Finding the biaxial strain in the (110) plane that gives Ba2ZrPbO6 (P4/mmm) a target minimum direct gap

Using r2SCAN in VASP, the biaxial strain in the (110) plane was adjusted from run to run to bring the minimum direct gap of Ba2ZrPbO6 (P4/mmm) to 1.804 eV, within 0.010 eV. Geometry relaxation was done separately with PBE, and the resulting structures were used as they stood. The available settings are limited to -1, -0.5, 0, +0.5 and +1 %.

A first calculation at 0 % returns 1.906 eV.

This is too high, and a single run does not show which direction to take, so a second run is made at +1 %. It gives 1.804 eV.

The result falls within the tolerance, which completes the search.